Identification of a crystal with the required ionisation energy among films that contain gallium

From 9 films that contain gallium, a crystal with an ionisation energy of 5.529 eV, within 0.030 eV, is to be found. Candidates are calculated singly with r2SCAN+D4 in VASP 6.6.1. The calculations were based on structures previously relaxed with r2SCAN. The table below lists the band gap of every candidate, as obtained in earlier calculations.

| candidate | crystal structure | film | band gap (eV) |
|---|---|---|---|
| Al5GaN6(10-10) | P31m | 14.1 Å | 3.5 |
| Ga3Sb2As(100) | I-4m2 | 6.3 Å | 0.2 |
| Ga2AsN(11-20) | P3m1 | 7.1 Å | 0.9 |
| AlGaInN3(100) | P2_1 | 9.8 Å | 1.7 |
| AlGa2P3(100) | C2 | 17.3 Å | 1.4 |
| GaAs(11-20) | wurtzite | 10.2 Å | 1.6 |
| GaInP2(11-20) | P3m1 | 8.0 Å | 2.0 |
| Al2GaBi3(010) | Imm2 | 20.2 Å | 0.2 |
| AlGa2As3(010) | Imm2 | 18.1 Å | 1.2 |

The choice is guided by a trend seen in earlier results for films that contain gallium: the band gap and the ionisation energy mostly rise together.

The search starts with AlGa2As3(010), for which 5.348 eV is obtained.

Since the value is too low, GaAs(11-20) is calculated next for its larger band gap of 1.6 eV. The result is 5.354 eV.

Too low. A larger band gap is chosen next, that of GaInP2(11-20) (2.0 eV), which yields 5.646 eV.

The linear estimate based on the last two results is a band gap of 1.8 eV. AlGaInN3(100), with 1.7 eV, is the closest candidate left, and 5.540 eV is obtained.

This matches 5.529 eV within the tolerance, so the search is concluded with this crystal.